### Finding the pressure that gives ZrTi2Pb3O9 (Cmm2) a chosen density

At which pressure does the density of ZrTi2Pb3O9 (Cmm2) reach 7.75 g/cm³, within 0.04 g/cm³? This section answers the question with PBE calculations in VASP 6.6.1. Calculations are available at 0, 2.5, 5 and 7.5 GPa and at no other settings.

A first calculation at 5 GPa yields 7.98 g/cm³. We know that pressure raises the density. With the current value too high, this points to 2.5 GPa as the next setting, which gives 7.78 g/cm³. With this result close enough to 7.75 g/cm³, the search ends after two runs.